The aim here is to find the thickness of a film with (110) faces at which AlAs (zinc blende) has a minimum direct gap of 2.14 eV, within 0.03 eV, using PBE calculations in VASP. Runs are possible at 4.1, 8.1, 12.2 and 16.2 Å and at no other setting.

At 8.1 Å, the initial run yields 1.67 eV. This is too low, and one run does not show which way to go, so a second run is made at 12.2 Å. It gives 1.62 eV.

The change was in the wrong direction, so we turn back and run at 4.1 Å, which yields 2.12 eV. That is within the tolerance of the target value, and no further runs are needed.

The following table records each of the runs in turn, from first to last.

\begin{tabular}{lr}
\hline
thickness (Å) & minimum direct gap (eV) \\
\hline
8.1 & 1.67 \\
12.2 & 1.62 \\
4.1 & 2.12 \\
\hline
\end{tabular}